### Screening films that contain platinum for a target surface energy

The search covers 10 films that contain platinum for a surface energy of 2.66 J/m² ± 0.04 J/m². Each candidate is calculated separately with MEAM in LAMMPS. The candidates and their mean nearest-neighbour distances, from earlier calculations:

| candidate | crystal structure | film | mean nearest-neighbour distance (Å) |
|---|---|---|---|
| CuPt(110) | P4mm | 3.9 Å | 2.5245 |
| Pt2Mo(001) | Immm | 16.5 Å | 2.7109 |
| CoPt(110) | P4/mmm | 5.7 Å | 2.6148 |
| FePt(101) | P4/mmm | 17.5 Å | 2.6249 |
| Cu3Pt(111) | Cu3Au type | 6.4 Å | 2.5817 |
| Cu2Pt(100) | C2/m | 11.9 Å | 2.5531 |
| PtMo(100) | Pmma | 11.2 Å | 2.6879 |
| Cu4Pt(001) | Immm | 13.2 Å | 2.5270 |
| Ni2Pt(001) | P2/m | 6.3 Å | 2.5065 |
| Cu5Pt(100) | C2/m | 5.2 Å | 2.5346 |

The choice is guided by earlier results for films that contain platinum: where the mean nearest-neighbour distance is larger, the surface energy is mostly higher as well. First run: Ni2Pt(001), giving 1.60 J/m². PtMo(100) follows, chosen for its larger mean nearest-neighbour distance of 2.6879 Å. Result: 2.29 J/m². The result is below target. Next is Pt2Mo(001), with a larger mean nearest-neighbour distance of 2.7109 Å, giving 2.65 J/m². The target is met within the tolerance, and this crystal ends the search.